We want the band gap of SnPbO3 (Amm2) to be 0.571 eV, within 0.009 eV. The question is which strain along [001] under uniaxial stress gives this. Calculations with PBE in CP2K answer it. Calculations are available only at -3, -2, -1 and 0 %.

Start with 0 %. The calculation returns 0.496 eV. Step 2. The value from the first run is too low. That run used an end setting, so all remaining settings lie on one side of it. We take -2 % next. The result is 0.624 eV. A straight line through the last two runs reaches the target at about -1.2 %. The nearest setting available is -1 %. It gives 0.568 eV. This meets the target of 0.571 eV within the tolerance. The search took three runs.